At what pressure does the lattice parameter c of In3Cu2Ag5 (Pm) reach 9.2195 Å, within 0.0090 Å? We answer this with calculations using PBE in the unnamed plane-wave code. Only the following settings are available for runs: 0, 1.5, 3 and 6 GPa.

The run at 0 GPa comes first and gives 9.3930 Å. The value so far is too high. Since pressure usually shortens the lattice parameters, the next setting should be 1.5 GPa. The run at 1.5 GPa gives 9.3594 Å. Drawing a straight line through the last two results, we expect the target near 7.7 GPa. We run at 6 GPa, the closest setting available, and obtain 9.2221 Å. Since this is within the tolerance, the search is finished after three runs.